Our task is to locate the biaxial strain in the (0001) plane that brings the mean nearest-neighbour distance of CrNi3 (R-3m) to 2.393 Å, within 0.004 Å, by means of PET-OMat-S calculations in UPET 0.3.1. Calculations are available only at the following settings: -3.6, -2.4, -1.2 and 0 %.

The calculation at 0 %, our starting point, gives 2.481 Å.

As the value found so far is too high and stretching a crystal usually moves its atoms apart, the search continues with -2.4 %. The result at this setting is 2.425 Å.

From a linear estimate based on the last two runs, the target should be reached at about -3.8 %. The run at -3.6 %, the nearest possible setting, gives 2.395 Å.

The result is within the tolerance, so the target of 2.393 Å is met and no further runs are needed.